Among 10 crystals that contain nitrogen, we searched for one with a band gap of 2.156 eV to within 0.200 eV. Each candidate was calculated in turn with PBE+D3 as implemented in Quantum ESPRESSO. Structural relaxation was carried out earlier with a separate method, PBE. The candidates and their known mean atomic mass are listed below.

| candidate | mean atomic mass (u) |
|---|---|
| InN (wurtzite) | 64 |
| AlIn5N6 (R3) | 57 |
| Si3N4 (I-43d) | 20 |
| Cs2Cd3SeN2 (P6/mmm) | 89 |
| Al4GaInN6 (Pm) | 31 |
| MgZn2N2 (P-3m1) | 37 |
| MgSiN2 (Pna2_1) | 20 |
| MgCu2N2 (P-3m1) | 36 |
| GaInN2 (P3m1) | 53 |
| BSi2N (Pmm2) | 20 |

The search is guided by a trend seen in earlier results for crystals that contain nitrogen. In these, a higher mean atomic mass is mostly accompanied by a smaller band gap. The first candidate was InN, with a band gap of 0.000 eV. The value was too low. The next candidate, MgCu2N2, has a lower mean atomic mass of 36 u, and it gave 0.000 eV. To raise the result, the next candidate needed a lower mean atomic mass. Si3N4, with 20 u, gave 4.049 eV. From the last two results, a linear estimate puts the target at a mean atomic mass of roughly 27 u. Among those left, Al4GaInN6 is nearest with 31 u. It yielded 2.034 eV. It is therefore the crystal that was looked for. The search required four runs.